### Adjustment of biaxial strain in the (0001) plane to reach a prescribed density for Al7As6P (R3m)

Sought is the biaxial strain in the (0001) plane at which Al7As6P (R3m) has a density of 3.467 g/cm³, within 0.008 g/cm³. Calculations with PET-MAD-S 1.6 in UPET are used. Only -1, 0, +1 and +2 % are supported as settings for new runs.

The first run, at 0 %, gives 3.518 g/cm³. It is known that stretching a crystal usually lowers its density. With the current value too high, +1 % was therefore chosen next, and 3.464 g/cm³ was obtained. Since the target is reached within the tolerance, the search is complete. From interpolation between the runs, about +0.94 % would give exactly 3.467 g/cm³.